### Selection from crystals that contain tantalum for a given effective hole mass

Which of 12 crystals that contain tantalum has an effective hole mass of 0.71 mₑ, within 0.09 mₑ? Effective hole mass is calculated one candidate at a time with PBEsol in GPAW. Structures were relaxed beforehand with PBE.

The minimum direct gap of each candidate is known from earlier calculations.

```
candidate   structure  minimum direct gap (eV)
YTaO4            Cmmm                      2.5
Li2TaNbS6          R3                      0.8
TaAlO4           Cmmm                      1.6
NaLiTa2O6          R3                      3.3
Ta2NbVO10          Pm                      1.7
Ba2Ta2O7        Fd-3m                      0.9
TaAlPb2O6      P4/mmm                      1.5
Li2TaNbO6        Amm2                      3.4
TaNbAg2O6          R3                      2.0
YTaPb2O6         Amm2                      3.0
Li2TaCo3O8       R-3m                      0.8
NaLiTaNbO6         R3                      3.2
```

The choice is guided by earlier results for crystals that contain tantalum: where the minimum direct gap is larger, the effective hole mass is mostly larger.

Start with NaLiTaNbO6. Its effective hole mass is 2.86 mₑ. To bring the result down, Li2TaNbS6 was tried, having a smaller minimum direct gap of 0.8 eV. It gives 0.71 mₑ. It is within tolerance, so this is the crystal sought.